The question is which pressure gives ZnCu (CsCl type) a product of resistivity and mean free path of 7.045 ×10⁻¹⁶ Ω m², allowing 0.010 ×10⁻¹⁶ Ω m². It is settled by PBE calculations in Quantum ESPRESSO 7.5. Of all possible settings, only 0, 2.5, 5, 7.5 and 10 GPa are covered by calculations.

At 0 GPa, the starting point, the result is 7.239 ×10⁻¹⁶ Ω m². Too high a value at the very first setting, which lies at one end of the range, leaves settings on one side only. Of these, 5 GPa is tried next and gives 7.112 ×10⁻¹⁶ Ω m². Drawing a straight line through the two latest results puts the target near 7.6 GPa. At 7.5 GPa, the nearest setting, the result is 7.046 ×10⁻¹⁶ Ω m². The search is complete after three runs, since the result lies within the tolerance.

All runs are collected in the following table, in the order carried out.

```json
[
  {"pressure (GPa)": 0, "resistivity × mean free path (×10⁻¹⁶ Ω m²)": 7.239},
  {"pressure (GPa)": 5, "resistivity × mean free path (×10⁻¹⁶ Ω m²)": 7.112},
  {"pressure (GPa)": 7.5, "resistivity × mean free path (×10⁻¹⁶ Ω m²)": 7.046}
]
```